At which biaxial strain in the (11-20) plane does the mean nearest-neighbour distance of MnB2 (P6/mmm) reach 1.82 Å, within 0.01 Å? Calculations with MACE-MPA-0 in MACE 0.3.16 answer the question. Calculations are available only at -3.6, -2.4, -1.2 and 0 %.

The calculation at -2.4 %, the first in the series, gives 1.84 Å. The value found up to this point is too high. Stretching a crystal usually moves its atoms apart, so the search moves to -3.6 %, where the result is 1.82 Å. This meets the target of 1.82 Å within the tolerance, which ends the search.